Finding the biaxial strain in the (110) plane at which GaCo (CsCl type) reaches a target volume per atom

For GaCo (CsCl type), we look for the biaxial strain in the (110) plane that gives a volume per atom of 12.20 Å³ within 0.02 Å³. Each run is a calculation with PBE in CP2K. Only the settings 0, +1, +2 and +3 % can be used in the calculations.

A first calculation is made at 0 %. The result is 12.07 Å³.

It is known that stretching a crystal usually gives it more volume. With the present value too low, the search therefore continues with +1 %, and the result is 12.21 Å³.

With this value the target of 12.20 Å³ is met within the tolerance, and the search is finished.